Which biaxial strain in the (001) plane gives LuScBr2O2 (P4mm) a birefringence of -0.217, within 0.001? Runs with PBE+D3(BJ) in VASP 6.6.1 settle it. Calculations are limited to the settings -3.6, -2.4, -1.2 and 0 %.

A first calculation at 0 % yields -0.222. An extreme setting was tried first. Its result falls short of the target, which leaves settings on one side only. Next: -2.4 %, with -0.212. A linear estimate based on the last two runs gives about -1.2 %. The closest setting available is -1.2 %, with -0.217. The result is close enough to -0.217, and the search ends here.